This search looks for the biaxial strain in the (001) plane at which the density of Ga5As4P (I-4) comes to 4.94 g/cm³, to within 0.01 g/cm³. WC calculations, run in GPAW. We can compute at -1.5, -0.75, 0, +0.75 and +1.5 %, and at no setting in between.

First run at 0 % gives 5.01 g/cm³.
Current result: too high. Because stretching a crystal usually lowers its density, +0.75 % is the setting to try next. The run gives 4.97 g/cm³.
Drawing a line through the last two results gives about +1.31 %. At +1.5 % the result is 4.94 g/cm³.
This result is close enough to 4.94 g/cm³, and the search ends.

Below is each run from this entry, listed in the order it was made.

| strain (%) | density (g/cm³) |
|---|---|
| 0 | 5.01 |
| 0.75 | 4.97 |
| 1.5 | 4.94 |